The task is to find the biaxial strain in the (001) plane at which the density of Na2La2Ti3O10 (I4/mmm) reaches 4.87 g/cm³, within 0.01 g/cm³. This is determined by calculations with PET-OMAD-S in UPET 0.3.1. Permitted settings for the runs: 0, +1.5, +3 and +4.5 %.

A first calculation at 0 % yields 4.94 g/cm³.

The current result is too high. Since stretching a crystal usually lowers its density, the next run uses +1.5 %, on the side this indicates. It gives 4.87 g/cm³.

This meets the target: at +1.5 % the value is 4.87 g/cm³, after two runs in total.